The width of the top valence band of TiO2 (rutile) should reach 1.78 eV within 0.01 eV. The isotropic strain is varied to find the point. Method: PBEsol, program: the unnamed code. The choice is limited to -3, -2.4, -1.8, -1.2, -0.6 and 0 %. Runs at other settings are not possible.

Starting point: 0 %. Result: 1.65 eV.

Run one was at an extreme setting. The value was below the target. Only one direction is left to search. -1.8 % was tried next. Result: 1.74 eV.

Drawing a straight line through the two latest runs points to about -2.60 %. So the next run is at -2.4 %, which gives 1.78 eV.

The value is within the tolerance. The target was 1.78 eV. Runs made: three runs.